Target: Young's modulus equal to 211.86 GPa within 7.00 GPa, among 11 crystals that contain zirconium. Method PET-MAD-S 1.6+D3(BJ), code UPET 0.3.1, one candidate per run. Earlier calculations give the following volumes per atom for the candidates:

| candidate | volume per atom (Å³) |
|---|---|
| ZrHfSe4 (P-3m1) | 25.24 |
| Zr2Br7Cl (P1) | 31.61 |
| ZrHfSe2S2 (P3m1) | 23.82 |
| ZrPtGe (half-Heusler) | 19.34 |
| ZrSn4Se2S8 (P3m1) | 23.47 |
| ZrSiSe (P4/nmm) | 18.35 |
| ZrSn3S8 (P-3m1) | 22.96 |
| Zr4Hf3SnS16 (C2/m) | 22.69 |
| ZrSi3O8 (P2/m) | 8.91 |
| CaZrS3 (R32) | 23.51 |
| Zr3HfSi4S4 (I4mm) | 16.67 |

Earlier results for crystals that contain zirconium show that those with a larger volume per atom mostly have a lower Young's modulus. That guides the choice here.

1. First candidate: ZrHfSe2S2, with a Young's modulus of 54.39 GPa.
2. Too low, so next a crystal with a smaller volume per atom: Zr3HfSi4S4 (16.67 Å³), which gives 214.84 GPa.

This crystal meets the target within the tolerance. Total: two runs.